Which of 12 lead-doped crystals has a substitution energy of 8.83 eV, within 0.10 eV? We calculate the substitution energy with PBEsol in the unnamed plane-wave code, one candidate at a time. From earlier calculations, we already know the distance to the site's neighbours of each candidate. They are listed here.

| candidate | crystal structure | defect | mean distance to neighbours (Å) |
|---|---|---|---|
| Al5GaAs3P3 | P3m1 | Pb-doped, cell of 48 atoms | 2.6457 |
| SiO2 | rutile | Pb-doped, cell of 48 atoms | 2.0464 |
| Ga4SbAs2N | Pmm2 | Pb-doped, cell of 32 atoms | 2.6214 |
| GaIn4Sb5 | R3m | Pb-doped, cell of 30 atoms | 2.9450 |
| AlRu | CsCl type | Pb-doped, cell of 32 atoms | 2.7794 |
| Pd9Sn2Bi | P4/mmm | Pb-doped, cell of 24 atoms | 2.8444 |
| Ga2Ag2TeS3 | C2 | Pb-doped, cell of 32 atoms | 2.7529 |
| BaZnPdSb2 | P4/nmm | Pb-doped, cell of 30 atoms | 2.7964 |
| Sr4SnO6 | R-3c | Pb-doped, cell of 44 atoms | 2.1995 |
| CuInS2 | P-4m2 | Pb-doped, cell of 32 atoms | 2.6967 |
| Bi4Sb2Te9 | – | Pb-doped, sheet, cell of 30 atoms | 3.1710 |
| In2Si2O7 | C2/m | Pb-doped, cell of 33 atoms | 2.3549 |

When we look at earlier results for lead-doped crystals, a larger distance to the site's neighbours tends to go with a lower substitution energy. That gives us a sensible way to choose.

First up is Pb-doped GaIn4Sb5, for which we obtain 0.93 eV.

To bring the value up toward the target, we try Pb-doped SiO2, with a smaller distance to the site's neighbours of 2.0464 Å. The result is 8.82 eV.

This lies within the tolerance, so the search ends with this crystal.